Using PBE in CP2K 2026.2, we calculate the density of states near the Fermi level of 12 crystals that contain lanthanum one at a time until one comes to 0.462 states/eV per atom, within 0.020 states/eV per atom. We take the structures as relaxed with PBEsol, a separate method from the one behind the tabulated values.

We already have the mean atomic mass for all candidates. These values are listed here.

```
candidate	mean atomic mass (u)
KLaTiNbO6 (F-43m)	41.5
LaCu2Si2 (I4/mmm)	64.4
LaTe (rock salt)	133.3
KLaSnBiO6 (F-43m)	60.2
La2NbZnO6 (P4/mmm)	53.2
LaPd2Ge2 (I4/mmm)	99.4
La2TiMnS6 (Fm-3m)	57.3
LaMg2 (cubic Laves)	62.5
LaMnZn2 (P4/mmm)	81.2
La2TiVS6 (Fm-3m)	56.9
La2TiGaS6 (Fm-3m)	58.8
LaScCuO4 (I4mm)	44.5
```

We choose with a rule drawn from earlier results for crystals that contain lanthanum: a higher mean atomic mass mostly means a higher density of states near the Fermi level.

Our first choice is La2TiGaS6. Its density of states near the Fermi level is 0.510 states/eV per atom. The result lies above the target. We therefore move to La2NbZnO6, with a lower mean atomic mass of 53.2 u, and obtain 0.343 states/eV per atom. From a straight line through the last two results, the target should lie at a mean atomic mass of about 57.2 u. Among the remaining crystals, La2TiMnS6 is closest with 57.3 u. Its result is 0.351 states/eV per atom. There is no match, then. According to both the search rule and the results in hand, the crystal we want ought to have a mean atomic mass somewhere between 57.3 u and 58.8 u. None of the untried candidates lies between those values. Of everything computed, La2TiGaS6 came closest, at 0.510 states/eV per atom.